At which strain along [100] under uniaxial stress does the transverse strain of Mn2CuIr (Pmmm) equal 0.29 %, within 0.05 %? Calculations with PBE in GPAW settle it. Only -2.4, -1.2, +1.2 and +2.4 % can be used. Other settings are not available for runs.

A first calculation at +2.4 % gives -0.52 %. So far the result is too low. Since a crystal that is stretched in one direction usually shrinks across it, the search moves to +1.2 %. That run gives -0.26 %. The last two runs define a straight line. It meets the target near -1.3 %. The run is made at -1.2 %, the nearest setting, and gives 0.26 %. The result meets the target of 0.29 % within the tolerance. The search stops after three runs.